Which of 11 crystals that contain copper has a density of states near the Fermi level of 0.493 states/eV per atom, within 0.020 states/eV per atom? We calculate the density of states near the Fermi level with rev-vdW-DF2 in Quantum ESPRESSO, one candidate at a time.

For each candidate, the volume per atom is available from earlier calculations:

```
candidate   structure  volume per atom (Å³)
InCuSn           I4mm                  20.9
ZnCu2WO4       P4/mmm                  10.4
CuPbTeS           R3m                  24.9
Cu2SnPbTe5       P3m1                  27.5
Al2CuGeSe5       P3m1                  20.5
Cu2SnPbSe5       P3m1                  22.4
Al2CuSnS5        P3m1                  18.5
AlCuSe2          Amm2                  20.4
CuSnS2           P4mm                  20.2
HfCu2SnO4          Cm                  13.6
Al2CuGeS5        P3m1                  17.6
```

Among crystals that contain copper, a larger volume per atom has mostly gone with a higher density of states near the Fermi level in earlier results. This guides which candidate to try next.

First, HfCu2SnO4 is calculated, with a result of 0.188 states/eV per atom. Because the last result is too low, the next choice is Cu2SnPbSe5, a crystal with a larger volume per atom (22.4 Å³). It gives 0.635 states/eV per atom. A linear estimate from the last two results places the target near a volume per atom of 19.6 Å³. The nearest remaining candidate is CuSnS2 (20.2 Å³), which yields 0.354 states/eV per atom. From a straight line through the two most recent results, the target corresponds to a volume per atom of about 21.3 Å³. The closest remaining crystal is InCuSn (20.9 Å³), with a result of 0.450 states/eV per atom. The outcome of this search is negative. Based on the results in hand and on the rule that steered the choice of candidates, we expected the right crystal to have a volume per atom somewhere between 20.9 Å³ and 22.4 Å³. The remaining candidates all lie outside that range, so no further run was set up. Of the crystals computed, InCuSn gave the nearest value, 0.450 states/eV per atom.